The question is which of 11 crystals of space group Cmcm has a mean nearest-neighbour distance within 0.0200 Å of 1.8267 Å. CHGNet 0.3.0 calculations in the chgnet package are done for one candidate at a time.

For all candidates the mean atomic mass is known in advance. The values are:

```
candidate  mean atomic mass (u)
VZnO3                     32.86
Y3MnB7                    36.12
ZrCoH3                    30.64
CdSeO4                    42.56
MgSeO4                    27.88
C                         12.01
NaHO                      13.33
LiMgVO4                   20.88
Y3ReB7                    48.05
MgTi2O5                   25.00
MgVO3                     24.65
```

For crystals of space group Cmcm, earlier results indicate that the mean nearest-neighbour distance is mostly larger when the mean atomic mass is higher. This rule guided the next choice.

The first candidate is Y3MnB7, with a mean nearest-neighbour distance of 2.0495 Å.

Too high a value calls for a lower mean atomic mass. The next candidate, MgVO3 with 24.65 u, gives 1.8517 Å.

Since the value is too high, the next candidate should have a lower mean atomic mass. LiMgVO4 (20.88 u) is chosen and gives 1.8227 Å.

Since the result agrees with 1.8267 Å, this crystal is the one that was looked for.